The maximum atomic spin moment of VFeC (P3m1) should come to 0.973 μB (tolerance 0.008 μB). The pressure is varied, and each setting is calculated with PBE in SIESTA. All calculations start from structures relaxed with PBEsol. Calculations are limited to 0, 2, 4 and 8 GPa.

Beginning with 8 GPa, the value comes out at 0.902 μB. First run used the outermost setting, and the value was too low. That leaves settings on one side only. Next: 2 GPa, which gives 1.015 μB. On a linear estimate the target lies at about 4.2 GPa. The closest setting that can be run is 4 GPa: 0.976 μB. Result accepted: 4 GPa gives 0.976 μB, close enough to 0.973 μB, after three runs.